The target is an effective electron mass of 0.653 mₑ, with a tolerance of 0.020 mₑ. We compute candidates from 11 crystals of space group P31m one after the other, using PBE in VASP 6.6.1. The table below lists the band gap of each candidate from earlier calculations.

<table>
<tr><th>candidate</th><th>band gap (eV)</th></tr>
<tr><td>B6As5N</td><td>0.9</td></tr>
<tr><td>TiSi5C6</td><td>1.7</td></tr>
<tr><td>B6Sb5N</td><td>0.4</td></tr>
<tr><td>B6P5N</td><td>0.9</td></tr>
<tr><td>Tl3As5O9</td><td>3.0</td></tr>
<tr><td>Si6GeC5</td><td>1.5</td></tr>
<tr><td>Rb3As5O9</td><td>3.1</td></tr>
<tr><td>Mg5ZnO6</td><td>2.9</td></tr>
<tr><td>Al3GaIn2P5N</td><td>0.6</td></tr>
<tr><td>Ga6AsN5</td><td>0.8</td></tr>
<tr><td>AlB5P5N</td><td>0.5</td></tr>
</table>

For crystals of space group P31m, earlier results link a larger band gap with a larger effective electron mass in most cases. The next choice relies on this.

For Mg5ZnO6, the first candidate, we obtain an effective electron mass of 0.328 mₑ. This is too low, so we take a crystal with a larger band gap next: Rb3As5O9, whose band gap is 3.1 eV. It gives 0.641 mₑ. The value meets the target of 0.653 mₑ within the tolerance, so this crystal is the one we want.